Among 13 crystals that contain bismuth, a crystal is sought with a band gap of 3.75 eV, within a tolerance of 0.10 eV. The band gap of each candidate is calculated in turn with GLLB-SC, using GPAW 26.7.0. The geometries were not optimised in this step, having previously been relaxed with PBEsol. For each candidate, the mean atomic mass is already available and is listed below.

<table>
<tr><th>candidate</th><th>mean atomic mass (u)</th></tr>
<tr><td>Ca2BiCl (P3m1)</td><td>81.15</td></tr>
<tr><td>ScBiO3 (P4mm)</td><td>60.39</td></tr>
<tr><td>ScBiO3 (P6_3/mmc)</td><td>60.39</td></tr>
<tr><td>KBiS2 (R-3m)</td><td>78.05</td></tr>
<tr><td>CaMg2Bi2 (P-3m1)</td><td>101.33</td></tr>
<tr><td>BiSeCl (Pnma)</td><td>107.80</td></tr>
<tr><td>BiSbSe3 (C2)</td><td>113.53</td></tr>
<tr><td>TaPb2BiO6 (C2/m)</td><td>90.03</td></tr>
<tr><td>BiPO4 (Cmcm)</td><td>50.66</td></tr>
<tr><td>Ge2BiSbTe5 (Cm)</td><td>123.78</td></tr>
<tr><td>BaBiBrO2 (I4mm)</td><td>91.64</td></tr>
<tr><td>Ca3BiN (Pm-3m)</td><td>68.64</td></tr>
<tr><td>BaMg2Bi2 (P-3m1)</td><td>120.78</td></tr>
</table>

For crystals that contain bismuth, earlier results suggest that a higher mean atomic mass usually accompanies a smaller band gap, and the candidates are chosen with this in mind.

The first calculation, for BaMg2Bi2, gives a band gap of 1.54 eV. The result lies below the target. A candidate with a lower mean atomic mass is therefore selected, namely BaBiBrO2, at 91.64 u, and its calculation yields 3.74 eV. The result matches the target of 3.75 eV, so this crystal is the one sought.